Which of 8 crystals that contain fluorine has a band gap of 4.78 eV, within 0.20 eV? The band gap is calculated with PBE in GPAW, one candidate at a time.

From earlier calculations, the candidates have the following formation energies:

| candidate | formation energy (eV/atom) |
|---|---|
| Mg4H3F5 (Imm2) | -2.247 |
| RbVF3 (cubic perovskite) | -2.614 |
| PtF4 (Fdd2) | -1.248 |
| CsTlPb2F6 (R3) | -2.293 |
| In2H2ClF3 (Fmmm) | -1.279 |
| Ca2PbF6 (P-3m1) | -3.371 |
| Mn2PF (Cm) | -0.833 |
| AlF3 (ReO3 type) | -3.488 |

Guide for the search: in earlier results for crystals that contain fluorine, a higher formation energy mostly came with a smaller band gap.

1. We start with PtF4 and obtain 1.27 eV.
2. This is too low, so the next candidate has a lower formation energy: RbVF3, at -2.614 eV/atom. It gives 1.67 eV.
3. The result is too low. With a lower formation energy of -3.488 eV/atom, AlF3 is next and gives 7.31 eV.
4. The linear estimate from the last two results places the target near a formation energy of -3.096 eV/atom. The closest candidate left is Ca2PbF6 (-3.371 eV/atom), which yields 4.77 eV.

That meets the tolerance. The search ends here after four runs.